For Ge3Sn5O8 (Imm2), the volume per atom is to be brought to 16.144 Å³, within 0.030 Å³, by varying the biaxial strain in the (001) plane. Calculations with r2SCAN+rVV10 in the unnamed code supply the values. No setting other than 0, +0.75, +1.5 and +2.25 % is available for a run.

Starting at 0 %, the calculation returns 15.900 Å³. The value so far is too low. Since stretching a crystal usually gives it more volume, the next setting is +0.75 %. It gives 16.055 Å³. A linear estimate from the last two results puts the target near +1.18 %. The closest setting available, +1.5 %, gives 16.210 Å³. The results for +0.75 % and +1.5 %, two neighbouring settings, enclose the target of 16.144 Å³, yet neither is within the tolerance. No setting is found. The best available is +1.5 %, with 16.210 Å³. Linear interpolation between the two suggests about +1.18 %.